**Finding the biaxial strain in the (001) plane at which IrO2 (rutile) reaches a chosen basal-plane phonon-limited resistivity at 300 K**

This part asks at which biaxial strain in the (001) plane the basal-plane phonon-limited resistivity at 300 K of IrO2 (rutile) comes to 6.6 μΩ cm, with a tolerance of 0.1 μΩ cm. To answer this, calculations were run with PBEsol in the unnamed plane-wave code. Calculations can only be carried out at the following settings: -2.4, -1.2, 0, +1.2 and +2.4 %.

Starting at 0 %, the calculated value is 6.9 μΩ cm.

The value is above the target. Since a single run does not show the direction, a second run at −2.4 % is needed, and it gives 6.3 μΩ cm.

A linear estimate from the last two runs gives about −1.2 %. The next run is therefore made at −1.2 %, the nearest available setting, and gives 6.6 μΩ cm.

With this value inside the tolerance, the search is finished.